Target: a volume per atom of 11.267 Å³ for ScGaO3 (R3c), within 0.030 Å³. To get there, the biaxial strain in the (0001) plane is changed and each run is calculated in VASP with PBE. The available settings are -2, -1, 0, +1 and +2 %, and no others can be run.

Starting at +1 %, the calculation gives 11.155 Å³. So far the value is too low. Known from physics: stretching a crystal usually gives it more volume. Next run uses +2 % and gives 11.280 Å³. Target reached, and the search ends after two runs. By interpolation, the 11.267 Å³ mark falls near +1.90 %.